Finding the thickness of a film with (110) faces that gives ZnS (zinc blende) a target electron affinity

The task was to determine at which thickness of a film with (110) faces ZnS (zinc blende) has an electron affinity of 2.990 eV to within 0.010 eV. I answered it with LAK runs in VASP. The geometries come from a prior relaxation with r2SCAN. My runs are restricted to a fixed set of settings, namely 3.9, 7.7, 11.6 and 15.4 Å.

I started at 7.7 Å and obtained 3.184 eV. The value is above the target. To find the direction, I tried 11.6 Å, which gave 3.207 eV. That moved away from the target. I turned to the other side and tried 3.9 Å, which gave 2.987 eV. The result lies within the tolerance of the target, so no further runs are needed.